Calculations with SevenNet-0+D3(BJ) in SevenNet determine which pressure brings the lattice parameter a of YAlO3 (cubic perovskite) to 3.6892 Å, within 0.0050 Å. For this search, runs are limited to 0, 5, 10, 15 and 20 GPa.

The first run, at 10 GPa, gives 3.6384 Å. So far the result is too low. It is known that pressure usually shortens the lattice parameters. The next setting is therefore 0 GPa, and it yields 3.6908 Å. The value is within the tolerance. The search ends. Between the runs, the interpolated setting for exactly 3.6892 Å is about 0.31 GPa.